Finding the biaxial strain in the (001) plane that gives ZrTiSe4 (P2/m) a target density

The aim of this search is to find the biaxial strain in the (001) plane at which the density of ZrTiSe4 (P2/m) reaches 5.42 g/cm³, within 0.01 g/cm³. Each run is an r2SCAN+D3(BJ) calculation in the unnamed code. No run can be made at settings other than -3, -2, -1 and 0 %.

The search starts at 0 %, where the result is 5.32 g/cm³. The current result is too low. Since stretching a crystal usually lowers its density, the next setting is chosen on the side that corrects this, which is -2 %. It gives 5.50 g/cm³. From the last two runs, a linear estimate puts the target at about -1.1 %. The run is made at -1 %, the nearest available setting, and gives 5.41 g/cm³. That is close enough to the target of 5.42 g/cm³, and the search stops after three runs.